We search for the thickness of a film with (110) faces that brings the electron affinity of MgO (rock salt) to 2.105 eV ± 0.008 eV, using HSE06 in the unnamed code. The geometries come from a prior relaxation with PBE. No settings other than 6, 7.5, 9 and 10.5 Å can be run.

At 9 Å, the first calculation yields 2.137 eV. The result is above the target. A run at 7.5 Å shows which way to move, giving 2.233 eV.

The result moved away from the target. Reversing direction, the next run at 10.5 Å returns 2.104 eV. This is within the tolerance, so the search ends after three runs.